We looked for the biaxial strain in the (0001) plane at which LaCuO2 (R-3m) has a mean nearest-neighbour distance of 1.945 Å, to within 0.001 Å, using PBEsol in the unnamed plane-wave code. Only the settings -2.4, -1.2, 0, +1.2 and +2.4 % were available for the runs.

At +1.2 %, the first calculation gave 1.950 Å. Because stretching a crystal usually moves its atoms apart and the last result was too high, the next setting followed directly: -1.2 %. Its run gave 1.945 Å. It lay within the tolerance, and the search stopped there.